## Finding a crystal with a given band gap among crystals of space group R-3m

We search 10 crystals of space group R-3m for one with a band gap of 4.5 eV, within 0.2 eV, computing candidates one by one with HSE06 in VASP 6.6.1. All crystal structures used here come from an earlier relaxation with PBE.

The table below lists the mean atomic mass of each candidate, which is already known.

| candidate | mean atomic mass (u) |
|---|---|
| AlCuO2 | 30.63 |
| Mg3Zn2O5 | 28.37 |
| PbSnS2 | 97.51 |
| NaYS2 | 44.00 |
| BaNb2Bi2O11 | 57.32 |
| Pb7Se5S2 | 136.38 |
| TlSbTe2 | 145.34 |
| NaYF4 | 31.31 |
| GaP | 50.35 |
| Si4Ge | 36.99 |

For crystals of space group R-3m, earlier results mostly pair a higher mean atomic mass with a smaller band gap. Candidates are picked with this in mind.

A first run on GaP yields 1.5 eV.

Since the result falls short, the next pick has a lower mean atomic mass: Mg3Zn2O5 at 28.37 u, yielding 4.4 eV.

The search is therefore over: this crystal meets 4.5 eV.